## Share of Br replaced by Cl needed for a given mean nearest-neighbour distance in BiBr3 (single layer)

For BiBr3 (single layer), the aim is to locate the share of Br replaced by Cl at which the mean nearest-neighbour distance equals 2.7767 Å within 0.0070 Å. The runs below were done with r2SCAN in VASP. For this question the available runs cover 0, 16.7, 50, 83.3 and 100 % only.

A first calculation at 83.3 % returns 2.7464 Å. That falls short of the target, but one run alone does not reveal the direction to take. A second run at 50 % yields 2.7806 Å. With this the result falls inside the tolerance, so no further runs are needed. Exactly 2.7767 Å would correspond, by interpolation between the runs, to about 53.8 %.